Calculations with G0W0@PBEsol in VASP are used to search 9 crystals that contain aluminium for one whose band gap comes to 6.120 eV, allowing a deviation of 0.200 eV, with one candidate calculated at a time. Structural relaxation had been performed earlier with r2SCAN, and the resulting crystal structures were used as they were.

Already known for each candidate is the mean atomic mass, which the following table lists.

```
candidate     structure  mean atomic mass (u)
Cr2Al            I4/mmm                 43.66
AlGa3O6              R3                 33.21
Sc2AlInO6            R3                 32.77
AlPt3        Cu3Au type                153.06
ZrAl2PbO6        P4/mmm                 44.84
AlGaO3              R3c                 28.94
AlRu          CsCl type                 64.03
SrZrAl2O6        P4/mmm                 32.88
Al2Ga4As3P3          P1                 54.21
```

The choice of candidates is guided by earlier results for crystals that contain aluminium, in which the band gap is mostly smaller where the mean atomic mass is higher.

The search begins with AlGa3O6, whose band gap comes out as 5.439 eV.

Since this is too low, a crystal with a lower mean atomic mass is taken next: AlGaO3, with a mean atomic mass of 28.94 u, which gives 6.243 eV.

This crystal thus meets the target of 6.120 eV, which concludes the search.